A target ionisation energy among films with (0001) faces

Here's a search through 11 films with (0001) faces for an ionisation energy of 4.30 eV (tolerance 0.20 eV). Each ionisation energy is a PBE calculation in GPAW 26.7.0, done one candidate at a time. Here is the mean nearest-neighbour distance for each candidate, taken from earlier calculations:

| candidate | crystal structure | film | mean nearest-neighbour distance (Å) |
|---|---|---|---|
| SiO2(0001) | P3_221 | 9.2 Å | 1.6083 |
| TiC(0001) | P6_3/mmc | 4.3 Å | 2.0188 |
| AlP(0001) | R-3m | 6.6 Å | 2.2559 |
| Rh2O3(0001) | R-3c | 7.0 Å | 1.9936 |
| MgO(0001) | P6_3/mmc | 10.6 Å | 2.0340 |
| Rb3Bi(0001) | P6_3/mmc | 11.6 Å | 3.8374 |
| In2S3(0001) | R-3c | 11.9 Å | 2.5838 |
| K2O(0001) | P-3 | 4.5 Å | 2.6296 |
| Na3P(0001) | P6_3/mmc | 13.3 Å | 2.9004 |
| NaMo3Se3(0001) | P6_3/m | 9.0 Å | 2.6547 |
| Li3Bi(0001) | P6_3/mmc | 4.3 Å | 2.6758 |

Earlier results for films with (0001) faces show that a larger mean nearest-neighbour distance mostly goes with a lower ionisation energy, so that's a useful guide for picking the next candidate.

I started with Na3P(0001), which gives 2.66 eV. Too low means going to a smaller mean nearest-neighbour distance. For AlP(0001) (mean nearest-neighbour distance 2.2559 Å) the result is 5.59 eV. The linear estimate from the last two results is a mean nearest-neighbour distance of about 2.5397 Å. In2S3(0001) comes closest among those left, with 2.5838 Å, and gives 6.75 eV. In2S3(0001) went in the opposite direction to what the mean nearest-neighbour distance suggested, so the mean nearest-neighbour distance is only a rough guide. Since the result is above the target, I picked a crystal with a larger mean nearest-neighbour distance, NaMo3Se3(0001) with 2.6547 Å, and got 4.47 eV. It's within the tolerance, so this is the one. Total: four runs.